**Finding the biaxial strain in the (0001) plane that gives La4Ti3O12 (R-3) a chosen minimum direct gap**

Our goal: tune the biaxial strain in the (0001) plane until the minimum direct gap of La4Ti3O12 (R-3) comes to 3.05 eV, to within 0.01 eV. Each run is a PBEsol calculation done in Quantum ESPRESSO 7.5. The list of possible settings is short: -2.25, -1.5, -0.75 and 0 %. Nothing outside that list can be run.

First we try 0 %. The result is 2.98 eV. Since the first run sat at one end of the range and its value was already too low, there is only one direction left to go. So we move to −1.5 %, which gives 3.11 eV. From the last two runs, a linear estimate says about −0.81 %. We go to −0.75 %, as close as we can get, and the result is 3.04 eV. That falls within the tolerance, so we are done.